Locating a crystal with a given effective electron mass among crystals of three elements

Which of 11 crystals of three elements has an effective electron mass of 0.362 mₑ, to within 0.030 mₑ? The effective electron mass is calculated for one candidate at a time, with RPBE in SIESTA. The table below lists the minimum direct gap of every candidate, taken from earlier calculations.

| candidate | minimum direct gap (eV) |
|---|---|
| ScInO3 (R32) | 2.8 |
| HfWO5 (Pmn2_1) | 1.0 |
| Al2SbAs (P-4m2) | 0.8 |
| Be2HgS3 (P6_3mc) | 1.1 |
| Hf3TiO8 (Cmmm) | 1.6 |
| Na3Li3P2 (P3m1) | 1.0 |
| Ba2I2O (Cmmm) | 2.9 |
| Al3SbAs2 (P3m1) | 0.6 |
| Cd6HgTe7 (R3m) | 0.4 |
| Al8As5P3 (R3m) | 1.9 |
| Hf2Sn3O10 (R-3m) | 1.3 |

Among crystals of three elements, a larger minimum direct gap has mostly gone with a larger effective electron mass in earlier results. This helps us decide which candidate to try.

1. The first candidate is Hf2Sn3O10, whose effective electron mass comes out at 0.290 mₑ.
2. To bring the value up, we pick a crystal with a larger minimum direct gap: Al8As5P3, at 1.9 eV. This gives 0.361 mₑ.

That matches the target of 0.362 mₑ within the tolerance, and the search is complete after two runs.